Finding the strain along [001] under uniaxial stress that sets the density of Cs2PbO3 (Cmc2_1)

We wish to know the strain along [001] under uniaxial stress at which the density of Cs2PbO3 (Cmc2_1) comes to 6.14 g/cm³, give or take 0.01 g/cm³. Calculations with PBE, carried out in GPAW, will settle the question. It should be borne in mind that the computations are limited to -1, 0, +1 and +2 %.

The opening run is made at 0 %, and it returns 6.11 g/cm³. As the current value is too low and stretching a crystal usually lowers its density, the search moves to -1 %. This gives 6.14 g/cm³. This meets the target of 6.14 g/cm³ within the tolerance, and the search ends after two runs.